Finding a crystal of the required minimum direct gap among crystals that contain molybdenum

This search goes through 12 crystals that contain molybdenum one at a time, calculating the minimum direct gap with HSE06 in VASP, until one reaches 1.66 eV within 0.04 eV. The crystal structures had been relaxed beforehand with PBE+D3(BJ). The mean atomic mass of every candidate is already known and is listed below.

```
candidate	structure	mean atomic mass (u)
W3MoTe3Se4S	Pm	114.9
W3MoSe8	Imm2	106.6
WMo3S8	Cm	60.7
WMoSeS3	Cm	75.8
MoGeAs2F4	Amm2	49.3
MoAsF	R3m	63.3
MoTeSe	Cm	100.8
MoTeSe	Pm	100.8
Mo2TeSe3	Pmn2_1	92.7
WMoSe4	P-6m2	99.3
TaMo2SbO11	R3m	44.7
WMo2S6	Cm	63.1
```

For crystals that contain molybdenum, earlier data show a smaller minimum direct gap mostly accompanying a higher mean atomic mass. That trend informs which candidate comes next.

The first candidate is TaMo2SbO11, and its minimum direct gap comes out as 4.46 eV.

Since that is too high, W3MoTe3Se4S is run next for its higher mean atomic mass (114.9 u). It gives 1.25 eV.

A straight line through the last two results puts the target at a mean atomic mass of about 105.9 u. Of those left, W3MoSe8 (106.6 u) is nearest, and it gives 1.74 eV.

Search ended with nothing in range. To reach 1.66 eV, the crystal would need a mean atomic mass somewhere between 106.6 u and 114.9 u, judging by the results so far and the rule we have followed. No untried candidate falls there. Best result: 1.74 eV, for W3MoSe8.